To see where the volume per atom of TiMoSnTe6 (Cm) comes to 26.93 Å³ within 0.05 Å³, I varied the biaxial strain in the (001) plane and calculated each case with rev-vdW-DF2 in VASP 6.6.1. The settings available to me are -1, -0.5, 0, +0.5 and +1 %, and nothing in between.

The first calculation was at 0 %. It came out at 27.38 Å³. The last result was too high, and since stretching a crystal usually gives it more volume, -1 % was the sensible next setting. That run gave 26.95 Å³. This is close enough to 26.93 Å³, and the search ended with that run.